Calculations with PET-OMAD-S in UPET, made for one candidate at a time, are to find which of 15 crystals of four elements has a maximum zone-centre phonon frequency without LO shift of 229.41 cm⁻¹, within 30.00 cm⁻¹.

Earlier calculations give the bulk modulus of each candidate, as listed below.

```
candidate    structure  bulk modulus (GPa)
Na2CdSnTe4       I-42m               22.50
InBPN              R3m              130.76
ZnCdHgTe3           Cm               42.88
Ti2AlPt2As      Pmn2_1              166.38
GeSn2Te2Se        P3m1               37.93
Ta2NbSi3C6        P3m1              202.64
Na2TiWO6            R3              117.15
GaCu2BS4           I-4               99.38
ZrHf2NbN4         Cmmm              258.36
AlIn3Sb2As2         Pm               49.50
MgAu2SnSe4        C2/m               52.62
AlBPN              R3m              166.09
B4AsPN2          P-42m              210.87
Y3Ga2InN6         P3m1              126.74
Mg6Te2SeS3        P31m               44.14
```

Among crystals of four elements, a higher bulk modulus has mostly gone together with a higher maximum zone-centre phonon frequency without LO shift in earlier results, and the choice of candidates follows this trend. The calculation for the first candidate, GeSn2Te2Se, yields 151.65 cm⁻¹. Since the value is too low, MgAu2SnSe4 is chosen next for its higher bulk modulus of 52.62 GPa. It yields 250.01 cm⁻¹. The result agrees with 229.41 cm⁻¹ within the tolerance, which identifies this crystal as the one sought.